Among 10 crystals of three elements, we look for a band gap of 4.8 eV, give or take 0.1 eV. The candidates are calculated one after another using LAK in VASP 6.6.1. The crystal structures were relaxed beforehand with PBEsol.

The table below gives the known mean atomic mass of each candidate.

| candidate | structure | mean atomic mass (u) |
|---|---|---|
| Rb2NiO2 | I4/mmm | 52.3 |
| Hf2NbN3 | Immm | 82.0 |
| HfTi3O8 | Immm | 37.5 |
| HfSiO4 | P-4m2 | 45.1 |
| CsPbI3 | cubic perovskite | 144.2 |
| HfSn3O8 | P2/m | 55.2 |
| Al3Cu2Ir | Fmm2 | 66.7 |
| YH3O3 | P6_3 | 20.0 |
| CaZn2Sb2 | P-3m1 | 82.9 |
| Pd2SiGe | C222 | 78.4 |

Earlier results give us a hint for crystals of three elements. Those whose mean atomic mass is higher mostly have a band gap that is smaller, so we pick candidates with that in mind.

1. The first candidate is HfSn3O8, with a band gap of 2.6 eV.
2. Too low. We move to YH3O3, whose mean atomic mass is lower at 20.0 u, and get 4.8 eV.

This is close enough, so the search ends with this crystal after two runs.